## Matching a chosen ionisation energy among sheets that contain chlorine: a worked exercise

We are given 10 sheets that contain chlorine. We look for one whose ionisation energy equals 7.815 eV to within 0.020 eV. Each candidate is calculated separately with PBE+D3(BJ) in Quantum ESPRESSO.

For each candidate, the band gap is known from earlier work. We list them here.

```
candidate	form	band gap (eV)
LiClO4	single layer	5.887
CaCdCl4	2 layers	3.963
CdCl2	turned 180°, Cl over Cl	3.818
AlClO	3 layers	5.754
ZnCd2Cl6	single layer	4.051
Cd2HgCl6	single layer	2.851
CdHgCl4	2 layers	2.562
Cd3HgBr3Cl5	single layer	2.661
CdBiClO2	2 layers	3.031
AlCl3	2 layers	5.343
```

For sheets that contain chlorine, earlier results link the band gap to the ionisation energy. A larger band gap mostly comes with a higher ionisation energy. The search follows this trend.

First we take CdHgCl4. Its ionisation energy is 7.627 eV. That value is too low. A larger band gap should help, so we try CdBiClO2 (3.031 eV). The result is 7.067 eV. The rule of thumb fails for CdBiClO2. Its result lies further from the target. The band gap is only a rough guide, and we continue. We are below the target. We therefore move to a larger band gap. The candidate LiClO4 has 5.887 eV and gives 7.939 eV. We draw a straight line through the last two results. It reaches the target near a band gap of 5.481 eV. The closest candidate left is AlCl3 (5.343 eV), which gives 7.822 eV. The result agrees with the target 7.815 eV within the tolerance. The search ends with this crystal after four runs.